**Selecting a crystal by formation energy from crystals of space group Amm2 that contain germanium**

We search 11 crystals of space group Amm2 that contain germanium for a formation energy of -0.16 eV/atom, within 0.04 eV/atom, running PBEsol in GPAW on a single candidate at each step.

The table below collects the volume per atom of the candidates from earlier calculations.

```
candidate,volume per atom (Å³)
Y2Re4GeSnC2,16.6
VWSi2Ge2,13.9
CoPt5Si2Ge,14.2
BaSrCu2Ge6,20.1
WGeO5,12.4
Si3Ge2PbC2,17.0
Ti2NiPd3Ge3,14.9
Nb2Si2Ge3C,18.4
GeSn4C3,18.7
TaMoSi3Ge,14.3
PdRu5SiGe2,14.0
```

For crystals of space group Amm2 that contain germanium, earlier results indicate that the volume per atom and the formation energy mostly rise together. The search therefore picks candidates by their volume per atom. A calculation on GeSn4C3 opens the search and returns 0.79 eV/atom. The result lies above the target. We move to a smaller volume per atom and take Ti2NiPd3Ge3 (14.9 Å³), which yields -0.54 eV/atom. From a straight line through the two latest points, the target lies at a volume per atom of about 16.0 Å³. Among the rest, Y2Re4GeSnC2 with 16.6 Å³ is closest. It returns -0.15 eV/atom. This crystal matches the target of -0.16 eV/atom, so no further candidate is needed.